## The lattice parameter c of Ru (hcp) as a function of pressure, and where it meets the target

The aim here is a lattice parameter c of 4.2697 Å for Ru (hcp), accurate to 0.0030 Å, and the setting to vary is the pressure. All runs use MACE-MPA-0 in MACE 0.3.16. The calculations are limited to a fixed set of settings, namely 0, 4, 8, 12 and 16 GPa, and no values in between are available.

The first calculation is done at 0 GPa. It gives 4.3008 Å. The value so far is too high. Since pressure usually shortens the lattice parameters, the next setting should lie on the side this indicates, and so we take 8 GPa, which gives 4.2697 Å. That settles it. At 8 GPa, the result of 4.2697 Å lies within the tolerance, after two runs.